## Matching a target volume per atom of PtMo3 (Pm-3n) through adjustment of the biaxial strain in the (001) plane

The question considered here is which biaxial strain in the (001) plane brings the volume per atom of PtMo3 (Pm-3n) to 15.15 Å³, to within 0.04 Å³. It is answered by calculations in VASP 6.6.1 with MS1. Runs were possible at -2, -1, 0, +1 and +2 % only, and the discussion below is confined to these settings.

The search begins at 0 %, where the result is 15.33 Å³.

At -2 %, the calculation gives 14.92 Å³. This setting was selected because the preceding value was too high and because stretching a crystal usually gives it more volume.

A straight line through the last two results reaches the target at about -0.9 %. The nearest available setting is -1 %, which gives 15.13 Å³.

This is sufficiently close to the target value of 15.15 Å³, and the search ends here.